The aim is to locate the biaxial strain in the plane normal to [001] for which the pressure of GaCuSe2 (chalcopyrite) comes to 1.35 GPa within 0.07 GPa, using PBEsol in the unnamed plane-wave code. The calculations can only be done at -3, -2.25, -1.5 and −0.75 %, not at values in between.

The search begins at −0.75 %, which gives 0.43 GPa. The value so far is too low, and since stretching a crystal lowers the pressure in it, the next setting to try is −2.25 %, which gives 1.36 GPa. That is within the tolerance of the target, so the search stops here.